Calculations with PBE in GPAW were made, one candidate at a time, to find which of 11 films that contain yttrium had a band gap of 1.250 eV within 0.050 eV. Earlier calculations had already given the mean nearest-neighbour distance of every candidate. These values are listed below.

```
candidate        crystal structure                     film  mean nearest-neighbour distance (Å)
YTeF(100)                   P4/nmm                   12.2 Å                               2.5449
YN(001)                  rock salt                   14.7 Å                               2.3799
Y3Ag2(100)                  P4/mbm                    8.3 Å                               2.9794
YInAg(110)                    I4mm                    4.9 Å                               2.9895
YPbPSe(110)                 P4/mmm                    8.9 Å                               2.8496
YTe(11-20)               NiAs type                    4.2 Å                               3.0131
YPbPS(110)                  P4/mmm                    5.8 Å                               2.7448
KYC4(010)                     C2/m                    5.8 Å                               1.7435
YScAlGe2Sn(100)                  –  10 Å, Sc at the surface                               2.8001
YSc2Sb3(001)                     –   9 Å, Sc at the surface                               2.9771
YAlN2(11-20)                   R3m                    3.4 Å                               1.8999
```

Earlier results for films that contain yttrium showed that those with a larger mean nearest-neighbour distance mostly had a smaller band gap. This guided the choice of candidates.

First, YPbPS(110) was calculated: 0.319 eV. The value was below the target. A smaller mean nearest-neighbour distance was needed, and YN(001), at 2.3799 Å, gave 0.220 eV. With YN(001), the result moved away from the target despite its mean nearest-neighbour distance. The rule of thumb did not hold here, and the search went on. Being too low, the result pointed to a smaller mean nearest-neighbour distance. KYC4(010) (1.7435 Å) was calculated next and gave 2.336 eV. Since the value exceeded the target, YAlN2(11-20), with its larger mean nearest-neighbour distance of 1.8999 Å, was taken next, giving 1.280 eV. This crystal met the target within the tolerance, so the search ended here.